# Finding the biaxial strain in the (0001) plane that gives ZnCdTeSe (R3m) a wanted density

For ZnCdTeSe (R3m), we look for the biaxial strain in the (0001) plane that brings the density to 5.69 g/cm³, within 0.01 g/cm³. Each setting is calculated with PET-MAD-S 1.6, using UPET. The available settings are -1.6, -0.8, 0, +0.8 and +1.6 %. Runs at other values are not possible.

Starting at 0 %, the value comes out as 5.57 g/cm³. So far the result is too low. From physics we know that stretching a crystal usually lowers its density. Following that, the next run is at -0.8 %, which gives 5.63 g/cm³.

From the last two results, a straight line meets the target at roughly -1.60 %. The run at -1.6 %, the closest available, gives 5.69 g/cm³. This is within the tolerance, so the search stops here.

For reference, here are the runs described above, listed in the order they were done.

| strain (%) | density (g/cm³) |
|---|---|
| 0 | 5.57 |
| -0.8 | 5.63 |
| -1.6 | 5.69 |